For ZnCdTeSe (Pm), the biaxial strain in the (001) plane giving a strain normal to the plane of -1.81 % within 0.20 % is located by calculations with PET-MAD-S 1.6+D3(BJ) in UPET. Calculations are available only at the following settings: -2, -1, +1 and +2 %.

At -1 %, the first run yields 0.94 %.
It is known that a crystal that is stretched in a plane usually gets thinner across it. As the value was too high, the search moved to +1 %, and the result was -0.93 %.
Linear estimation from the last two runs places the target near +1.9 %. The closest available setting, +2 %, gives -1.83 %.
The result agrees with the target of -1.81 % within the tolerance, so no further runs were made.